Which strain along [100] under uniaxial stress gives Hf5TiN6 (P4/mmm) a density of 12.784 g/cm³, within 0.010 g/cm³? Each run is an AM05 calculation in SIESTA 5.4.2. Only the settings -2, -1, 0, +1 and +2 % are open for runs.

The first run, at 0 %, gives 12.732 g/cm³.

The last result is too low, and stretching a crystal usually lowers its density. The next run therefore uses -1 % and gives 12.787 g/cm³. That lies close enough to the target of 12.784 g/cm³, and the search stops here after two runs.